Calculations with PBEsol in GPAW 26.7.0 are used to find the pressure at which CaSO4 (F-43m) has a mean nearest-neighbour distance of 1.598 Å, to within 0.001 Å. Calculations are available for 0, 1, 2 and 3 GPa only.

Starting at 2 GPa, a value of 1.588 Å is obtained. So far the value is too low. 0 GPa is tried next, since pressure usually brings the atoms closer together. It gives 1.600 Å. The target lies between the results at 0 GPa and 2 GPa, so 1 GPa, which lies between them, is tried next. It gives 1.594 Å. No available setting gives a value within the tolerance. The target of 1.598 Å lies between the results for 0 GPa and 1 GPa, which are neighbours. Of these, 0 GPa is closer, at 1.600 Å, and a linear estimate places the target at about 0.3 GPa.

For reference, the runs are collected below in chronological order.

| pressure (GPa) | mean nearest-neighbour distance (Å) |
|---|---|
| 2 | 1.588 |
| 0 | 1.600 |
| 1 | 1.594 |